Tuning the volume per atom of Y3Sc2AlN6 (Cm) through the biaxial strain in the (100) plane

To find the biaxial strain in the (100) plane that gives Y3Sc2AlN6 (Cm) a volume per atom of 12.73 Å³ (within 0.02 Å³), I ran MACE 0.3.16 with MACE-MPA-0 at several settings. We can only run it at -0.8, 0, +0.8 and +1.6 %.

The starting point was 0 %, which gave 12.85 Å³. So far the value is too high. Since stretching a crystal usually gives it more volume, the next setting should be -0.8 %. It gives 12.73 Å³. This lies within the tolerance of the target. The search took two runs.